### Finding the share of In replaced by Al that gives GaIn4Sb3As2 (Cm) a wanted lattice parameter b

We want to find the share of In replaced by Al at which GaIn4Sb3As2 (Cm) attains a lattice parameter b of 4.24 Å, to within 0.01 Å. This is done with a series of calculations using PBEsol in VASP. The calculations, however, can only be carried out at 0, 37.5, 50, 87.5 and 100 %, and at no other settings.

The first run, at 50 %, gives 4.33 Å. Because the value exceeds the target and one point alone does not reveal the trend, we add a run at 37.5 %, which yields 4.36 Å. A straight line through the last two runs reaches the target at about 87 %. The nearest available setting is 87.5 %, and there the result is 4.26 Å. From the last two points, a straight line hits the target at about 97 %. Running at 100 %, as close as the settings allow, yields 4.23 Å. The run at 100 % gives 4.23 Å, which meets the target of 4.24 Å. In total, four runs were needed.